## Which strain along [1-100] under uniaxial stress gives MgZn3SeS3 (R3m) the wanted volume per atom

The task for MgZn3SeS3 (R3m) is to find the strain along [1-100] under uniaxial stress that brings its volume per atom to 20.90 Å³, within 0.01 Å³, using PBEsol calculations in VASP 6.6.1. Of all possible settings, only 0, +0.5, +1 and +1.5 % can be used in a run.

Run 1, at 0 %, comes out at 20.82 Å³. Current result is too low, and stretching a crystal usually gives it more volume. That points to +0.5 %, which comes out at 20.86 Å³. Fitting a straight line to the last pair of runs points to about +1.00 %. At +1 %, the nearest setting on offer, the result is 20.89 Å³. Close enough to 20.90 Å³. Done after three runs.